Target minimum direct gap of ZnTe (zinc blende) reached through the shear strain between [110] and [001]

Calculations with r2SCAN in VASP are used to find the shear strain between [110] and [001] at which ZnTe (zinc blende) has a minimum direct gap of 1.68 eV, to within 0.01 eV. Calculations are available for 0, +1.12, +2.25 and +3.38 % only.

Starting at +2.25 %, a value of 1.72 eV is obtained. The value exceeds the target, but the direction of change cannot be told from a single run. A further run at +1.12 % gives 1.76 eV.

From the last two runs, a straight line suggests about +3.4 %. The closest setting available is +3.38 %, which yields 1.68 eV. With this, the tolerance is satisfied. In total, three runs were made.